The target is an electron affinity of 0.83 eV ± 0.10 eV. Among 11 films that contain fluorine, candidates are calculated one by one using PBEsol (GPAW 26.7.0). Previously calculated band gaps for all candidates are as follows.

| candidate | crystal structure | film | band gap (eV) |
|---|---|---|---|
| CsHF2(100) | I4/mcm | 12.2 Å | 6.4 |
| KYF4(11-20) | R-3m | 4.0 Å | 6.7 |
| BaIF(100) | P4/nmm | 13.8 Å | 3.8 |
| AgHF2(11-20) | R-3m | 7.4 Å | 1.8 |
| SrPbF4(11-20) | R-3m | 4.1 Å | 5.1 |
| Na4H3F(110) | P4/mmm | 7.1 Å | 3.5 |
| NaTlF2(11-20) | R-3m | 7.0 Å | 3.1 |
| SnF2(001) | P4_12_12 | 6.2 Å | 2.9 |
| Ba2CaF6(11-20) | P-3m1 | 6.3 Å | 5.4 |
| GaF3(10-10) | R-3c | 7.2 Å | 3.6 |
| Cs2InAgF6(110) | Fm-3m | 12.7 Å | 2.1 |

Candidates are ordered using a trend found earlier for films that contain fluorine, in which a larger band gap mostly goes with a smaller electron affinity.

1. The search starts with BaIF(100): 1.43 eV.
2. Since the result is too high, the next candidate has a larger band gap. SrPbF4(11-20), with 5.1 eV, gives 1.46 eV.
3. The value for SrPbF4(11-20) does not follow the expected dependence on band gap. The search proceeds with the remaining candidates. The next candidate, Ba2CaF6(11-20), has a larger band gap of 5.4 eV, chosen because the last result was too high. Its result is 0.84 eV.

This crystal meets the criterion. The search ends after three runs.